Finding a given elastic constant C11 among crystals of space group Fm-3m

Calculations with PBE in VASP 6.6.1 are used, one candidate at a time, to find which of 10 crystals of space group Fm-3m reaches an elastic constant C11 of 297.8 GPa, allowing 10.0 GPa. The table below lists the formation energy for each candidate, taken from earlier calculations.

| candidate | formation energy (eV/atom) |
|---|---|
| KLaTi2O6 | -3.01 |
| K2NbBiO6 | -1.82 |
| K2ReCl6 | -1.30 |
| AgAu7 | -0.02 |
| KLaZr2O6 | -3.11 |
| KLaHf2O6 | -3.22 |
| Sr2HfGeO6 | -2.83 |
| Na2LiAlF6 | -3.14 |
| Cs2WCl6 | -1.40 |
| Ba2GdSbO6 | -2.65 |

Among crystals of space group Fm-3m, a higher formation energy has generally gone together with a lower elastic constant C11 in earlier results, which helps to decide which candidate to try.

1. Starting with K2ReCl6, the calculation gives 19.1 GPa.
2. That is too low, so a crystal with a lower formation energy is chosen next: KLaHf2O6, whose formation energy is -3.22 eV/atom. It gives 349.0 GPa.
3. That is too high, so a crystal with a higher formation energy is chosen next: Sr2HfGeO6, whose formation energy is -2.83 eV/atom. It gives 298.4 GPa.

This result lies within the tolerance, and the crystal is the one sought.